We searched for the biaxial strain in the (100) plane that brings the effective hole mass of HfTiO4 (Pmc2_1) to 3.854 mₑ within 0.030 mₑ, calculating each setting with r2SCAN in the unnamed plane-wave code. The available runs are restricted to -1.5, -0.75, 0, +0.75 and +1.5 %, and intermediate settings were not computed.

At 0 %, the starting point, the result is 3.739 mₑ. Since the value is too low and one run cannot tell which way to go, we checked −1.5 % as well and found 3.992 mₑ. A straight line through the last two runs reaches the target at about −0.68 %. The nearest available setting is −0.75 %, which gives 3.842 mₑ. This lies within the tolerance around the target of 3.854 mₑ, so the search ends after three runs.